## Search over biaxial strain in the (11-20) plane for the volume per atom of Si3N4 (P6_3/m)

Goal: find the biaxial strain in the (11-20) plane at which the volume per atom of Si3N4 (P6_3/m) reaches 10.379 Å³, within 0.020 Å³. Calculated with PET-OMAD-S in UPET. Settings are limited to -0.8, 0, +0.8 and +1.6 %. Other values cannot be run.

Initial setting 0 %. Got 10.488 Å³.

So far the value is too high. We know that stretching a crystal usually gives it more volume. That points to -0.8 %, which gives 10.384 Å³.

Close enough to 10.379 Å³. Search done after two runs.